The question here is at which pressure the minimum direct gap of AgBr (rock salt) reaches 2.936 eV, within 0.020 eV. We answer it with calculations using PBEsol in Quantum ESPRESSO. Keep in mind that runs exist for 0, 2, 4, 6 and 8 GPa only.

Starting at 8 GPa, we obtain 3.033 eV. The first run was made at an extreme setting, and the result was above the target. Only one side of the range is left to try. With 4 GPa the value is 2.821 eV. Drawing a straight line through the last two results, we expect the target at about 6.2 GPa. The run at 6 GPa, the nearest setting we can use, gives 2.928 eV. That is close enough to the target of 2.936 eV, and the search ends after three runs.